The task is to find the biaxial strain in the (001) plane at which Al2GaInSe6 (Cm) has a density of 4.27 g/cm³, to within 0.01 g/cm³. The calculations use PET-MAD-S 1.6+D3(BJ) in UPET. Only the following settings are available for runs: -1.2, 0, +1.2 and +2.4 %.

The first run, at 0 %, gives 4.35 g/cm³. Here stretching a crystal usually lowers its density. With the value so far too high, that places the next run at +2.4 %, and the result there is 4.19 g/cm³. Drawing a straight line through the last two results, we expect the target near +1.2 %. We run at +1.2 %, the closest setting available, and obtain 4.27 g/cm³. The value falls within the tolerance, so no further runs are needed. In all, the search took three runs.